Aim of this experiment: find the pressure that brings the mean nearest-neighbour distance of RbN3 (P4/mmm) to 1.57 Å (tolerance 0.01 Å). Method: r2SCAN, as implemented in GPAW. In this protocol, the allowed settings are fixed to 0, 4, 8 and 12 GPa. Intermediate settings cannot be run.

We start at 0 GPa and obtain 1.65 Å.

Known from physics: pressure usually brings the atoms closer together. With the current value too high, the search moves to 4 GPa and obtains 1.61 Å.

A straight line through the two latest points gives about 8.0 GPa. We run the nearest available setting, 8 GPa, and get 1.59 Å.

A straight line through the last two runs reaches the target at about 12.0 GPa. The nearest available setting is 12 GPa, which gives 1.57 Å.

That is close enough to the target, and no further run is needed.